## Determination of the biaxial strain in the (111) plane that sets the volume per atom of CsCl (CsCl type)

At which biaxial strain in the (111) plane does the volume per atom of CsCl (CsCl type) come to 35.04 Å³, to within 0.08 Å³? Calculations with PET-MAD-S 1.6 in UPET 0.3.1 are used to find out. Calculations are available only at the following settings: -1.5, -0.75, 0, +0.75 and +1.5 %.

Run 1 at -1.5 % gives 34.70 Å³.

The last value is too low. Because stretching a crystal usually gives it more volume, the search moves to -0.75 %. The result there is 35.02 Å³.

The deviation from the target is within the tolerance, which ends the search.